The task is to find the biaxial strain in the (001) plane at which Ge2TeS (Pm) has a volume per atom of 25.227 Å³, to within 0.060 Å³. The volume per atom is calculated with MACE-MPA-0 in MACE 0.3.16. Keep in mind that the crystal can be computed at -1, 0, +1 and +2 % only.

The search begins with a run at +1 %, which gives 25.628 Å³. The value so far is too high. Since stretching a crystal usually gives it more volume, the next setting to try is -1 %, which gives 24.798 Å³. A straight line through the last two runs reaches the target at about 0.0 %. The nearest available setting is 0 %, which gives 25.210 Å³. No more runs are needed, since this result is within the tolerance of the target.